The aim is to find the biaxial strain in the (001) plane that brings the band gap of Ti2Sn3Se5S5 (Cm) to 0.330 eV, within 0.010 eV. This is done by a sequence of calculations with r2SCAN+D3(BJ) in GPAW. The settings open to calculation are restricted to 0, +1.5, +3 and +4.5 %.

A value of 0.255 eV results from the first run, at +4.5 %. The first run was made at the outermost setting available, and the value it gave lies below the target. Only settings on one side therefore remain, and the next run is made at +1.5 %, which gives 0.416 eV. If the last two runs are joined by a straight line, the target is reached at about +3.1 %. The nearest setting that can be used is +3 %, where the value is 0.329 eV. This is within the tolerance, and the search ends.